We want the pressure at which the band gap of Si2Ge (Imma) comes to 1.611 eV, give or take 0.004 eV, and we are finding it with PBE0@PBE in GPAW. For the geometry, we relied on structures relaxed earlier with PBEsol. Runs are only possible at 0, 1.5, 3, 4.5 and 6 GPa.

First up is the run at 3 GPa, which gives 1.578 eV.

This falls short of the target, and a single run gives no direction, so we added a run at 6 GPa. The result is 1.535 eV.

From the last two points, a straight line hits the target at roughly 0.7 GPa. The closest setting on offer is 0 GPa, with a result of 1.622 eV.

The target sits between the values at 0 GPa and 3 GPa. A run at 1.5 GPa, between those two, gives 1.601 eV.

We have run out of settings to try. 0 GPa and 1.5 GPa sit next to each other and their results straddle 1.611 eV, but neither is close enough. The better of the two is 1.5 GPa, giving 1.601 eV. A linear estimate places the target near 0.8 GPa.